**Finding the pressure that gives KNaNiF4 (I4mm) a target mean nearest-neighbour distance**

The task is to find the pressure that gives KNaNiF4 (I4mm) a mean nearest-neighbour distance of 2.11 Å, to within 0.01 Å. The runs use PET-OMat-S in UPET. Calculations are available only at the following settings: 0, 2.5, 5 and 7.5 GPa.

The search begins at 0 GPa, with a result of 2.14 Å.

So far the result is too high. It is known that pressure usually brings the atoms closer together. The search therefore continues with 5 GPa and obtains 2.08 Å.

Drawing a straight line through the last two results puts the target near 2.5 GPa. At the nearest setting, 2.5 GPa, the result is 2.11 Å.

This lies within the tolerance of the target, so the search ends after three runs.